# The longitudinal speed of sound of crystals that contain tin and the search for a given value

I searched 10 crystals that contain tin for a longitudinal speed of sound of 3.180 km/s, allowing 0.100 km/s. The calculations were made with PBEsol in GPAW 26.7.0, one candidate after another. For each candidate, the volume per atom has been calculated previously and is given in the following table.

| candidate | structure | volume per atom (Å³) |
|---|---|---|
| SnPb2Se3 | P-3m1 | 27.586 |
| ZnBeGeSnP4 | I-4 | 19.755 |
| Mg4ZrSnO8 | F-43m | 11.371 |
| SnBi | rock salt | 30.520 |
| YSn3 | Cu3Au type | 24.919 |
| RbSn2AsBr2 | P-6m2 | 31.041 |
| MnNi6Sn | Fm-3m | 11.657 |
| ZnSnAs2 | I-42d | 25.011 |
| LiMgSn | half-Heusler | 21.410 |
| SiGeSn2Se4S4 | C2 | 26.721 |

To choose the next candidate, I relied on earlier results for crystals that contain tin: those with a larger volume per atom mostly show a lower longitudinal speed of sound.

For ZnSnAs2, the first candidate, the result was 4.348 km/s.

Since this exceeds the target, I turned to a crystal with a larger volume per atom, namely SnBi (30.520 Å³), and obtained 3.111 km/s.

The search can stop here, as this crystal matches the target value, 3.180 km/s.